The task is to identify which of 12 crystals of space group P3m1 has a transverse speed of sound of 4.16 km/s, within 0.10 km/s. The transverse speed of sound is calculated with PBEsol in the unnamed plane-wave code, one candidate at a time.

The table below lists the mean nearest-neighbour distance of the candidates, taken from earlier calculations.

| candidate | mean nearest-neighbour distance (Å) |
|---|---|
| Cd6Se5S | 2.603 |
| Hg3Te2S | 2.679 |
| VW3CN3 | 2.143 |
| Sr3ZrTiRuO9 | 2.118 |
| Ti2AlPt | 2.689 |
| ZrNbSi | 2.560 |
| Hf2TaC2N | 2.234 |
| TiVMo2N4 | 2.104 |
| Ta2NbCN2 | 2.210 |
| Nb2Mo2CN3 | 2.166 |
| Al2In4Sb5P | 2.668 |
| Al6Sb2AsP3 | 2.432 |

Earlier results for crystals of space group P3m1 show that those with a larger mean nearest-neighbour distance mostly have a lower transverse speed of sound. This guides the choice of candidates. Starting with Hf2TaC2N, one obtains a transverse speed of sound of 3.74 km/s. Since the result is too low, the search moves to a smaller mean nearest-neighbour distance. The candidate Nb2Mo2CN3, whose mean nearest-neighbour distance is 2.166 Å, gives 5.20 km/s. A linear estimate from the two latest results gives a mean nearest-neighbour distance of approximately 2.214 Å. Of the candidates not yet calculated, Ta2NbCN2 lies nearest at 2.210 Å, and it yields 4.14 km/s. This result matches the target within the tolerance, so the crystal is the one being looked for. The search required three runs.